The search is for a crystal among 10 crystals that contain gallium whose effective hole mass is 0.13 mₑ within 0.02 mₑ. Calculations with AM05 in VASP 6.6.1 are done for one candidate at a time.

From earlier calculations, band gap is available for every candidate and is given in the table below.

| candidate | band gap (eV) |
|---|---|
| AlGaInP3 (P3m1) | 1.14 |
| NbGaPb2O6 (Amm2) | 2.14 |
| ZnGa2S4 (I-4) | 2.42 |
| AlGaInAs3 (C222_1) | 0.55 |
| LaAlGa2O6 (R3) | 3.07 |
| AlGa2Sb3 (I-4m2) | 0.37 |
| Ga3In2P5 (R3m) | 0.85 |
| AlGaAu2S4 (I-4) | 0.38 |
| GaB2PN2 (I-4m2) | 0.78 |
| AlGaIn2N4 (Cm) | 0.60 |

The choice was guided by a trend seen in earlier results for crystals that contain gallium: a larger band gap mostly comes with a larger effective hole mass. The first candidate is GaB2PN2, for which an effective hole mass of 0.33 mₑ is obtained. Too high a value is obtained, so the search moves to a smaller band gap. AlGaAu2S4, at 0.38 eV, gives 0.24 mₑ. As the result is above the target, AlGa2Sb3 was chosen next for its smaller band gap (0.37 eV). This gives 0.07 mₑ. No crystal meeting the criterion was identified in three runs. The required band gap is estimated to lie between 0.37 eV and 0.38 eV, judging from the results obtained and the rule followed in the search. None of the candidates not yet computed has a value in that range. The best result was recorded for AlGa2Sb3: 0.07 mₑ.